So here's the problem: for Ti6CN5 (C2/m), what biaxial strain in the (100) plane gives a volume per atom of 9.49 Å³, to within 0.02 Å³? We'll work it out with GFN1-xTB calculations in tblite 0.8.0. We can only run the calculation at a fixed set of settings, namely 0, +0.75, +1.5 and +2.25 %.

The first run, at +2.25 %, gives 9.54 Å³. The value so far is too high. We know that stretching a crystal usually gives it more volume, so the next setting should lie on the side that corrects this. That points to +0.75 %, which gives 9.38 Å³. A straight line through the last two results hits the target at roughly +1.78 %. The nearest setting to that is +1.5 %, which gives 9.46 Å³. Here we run out of settings. The target, 9.49 Å³, falls between the results for +1.5 % and +2.25 %, which sit next to each other in the list, yet both miss the tolerance. The nearest is +1.5 % with 9.46 Å³, and a linear estimate between them puts the target at roughly +1.78 %.